Using UPET with PET-OMat-S, we calculate the Debye temperature of 11 crystals of two elements one at a time, until one reaches 620.57 K within 20.00 K.

Below, the candidates are listed with their mean atomic mass, which we know beforehand.

```
candidate,structure,mean atomic mass (u)
Nb3Al,Pm-3n,76.4
YAl2,cubic Laves,47.6
Mg2Ge,antifluorite,40.4
ZrHf,R-3m,134.9
YB6,Pm-3m,22.0
Co2Ni,I4/mmm,58.9
MgO,zinc blende,20.2
TiAl3,Cu3Au type,32.2
La3Sn,Cu3Au type,133.9
Cu7Pd,Fm-3m,68.9
Mn2Fe,P-3m1,55.2
```

The choice is guided by what earlier results show for crystals of two elements. Within this group, a higher mean atomic mass mostly comes with a lower Debye temperature.

We begin with Mn2Fe, which gives 426.69 K.

That lies below the target, so we look for a lower mean atomic mass. The choice is MgO, whose mean atomic mass is 20.2 u, and the result is 634.01 K.

With this, the target of 620.57 K is met, and the search among the crystals ends.